### Search for a target maximum zone-centre phonon frequency without LO shift among crystals of space group P3m1

This section searches 10 crystals of space group P3m1 for one whose maximum zone-centre phonon frequency without LO shift is 352.4 cm⁻¹, within 20.0 cm⁻¹. Each candidate is calculated separately with r2SCAN in the unnamed plane-wave code. Values of volume per atom from earlier calculations are available for all candidates and are given below.

```
candidate	volume per atom (Å³)
Ga2PN	15.600
Si5SnC6	11.233
Al3CoCu	13.864
AlGa5N6	11.211
Zn6SeS5	20.097
InCu2Au	16.083
TiTaMo	16.716
AgIrRuMo	15.055
Mg2Zn2SeS3	21.910
GaB2P3	14.341
```

For crystals of space group P3m1, a larger volume per atom has in earlier results usually been accompanied by a lower maximum zone-centre phonon frequency without LO shift. The next candidate was selected accordingly.

1. Starting with Si5SnC6, the calculated value is 954.0 cm⁻¹.
2. The value exceeds the target. The next candidate therefore has a larger volume per atom: Zn6SeS5, at 20.097 Å³, which gives 338.7 cm⁻¹.

Its value lies within the tolerance, and it is thus the crystal sought.